We have 9 sheets that contain bismuth and want the one whose ionisation energy is 7.6 eV, within 0.1 eV. Each candidate gets its own RPBE+D3 calculation in VASP 6.6.1, one after another. From earlier calculations we already know the mean nearest-neighbour distance of each candidate, which is listed here:

```json
[
  {"candidate": "AgBiCl4", "form": "single layer", "mean nearest-neighbour distance (Å)": 2.7553},
  {"candidate": "LiBiCl4", "form": "single layer", "mean nearest-neighbour distance (Å)": 2.7051},
  {"candidate": "BiSbTeSe2", "form": "single layer", "mean nearest-neighbour distance (Å)": 2.9245},
  {"candidate": "BiSbTe3", "form": "single layer", "mean nearest-neighbour distance (Å)": 3.0789},
  {"candidate": "Bi2Sb2Te3SeS2", "form": "single layer", "mean nearest-neighbour distance (Å)": 2.8409},
  {"candidate": "Bi2Te2S", "form": "single layer", "mean nearest-neighbour distance (Å)": 3.0440},
  {"candidate": "Bi2Sb2Te3Se3", "form": "single layer", "mean nearest-neighbour distance (Å)": 2.9251},
  {"candidate": "Bi2Sb2Te3S3", "form": "single layer", "mean nearest-neighbour distance (Å)": 2.8303},
  {"candidate": "Bi2Te3", "form": "turned 180°, Te over Te", "mean nearest-neighbour distance (Å)": 3.1206}
]
```

So, going by earlier results for sheets that contain bismuth, a larger mean nearest-neighbour distance mostly means a lower ionisation energy, and that is how the candidate is chosen. Beginning with Bi2Sb2Te3SeS2, we get an ionisation energy of 5.3 eV. The value is too low. The next choice is therefore LiBiCl4, which has a smaller mean nearest-neighbour distance of 2.7051 Å, and its result is 7.5 eV. That settles it: this crystal is the one we were looking for.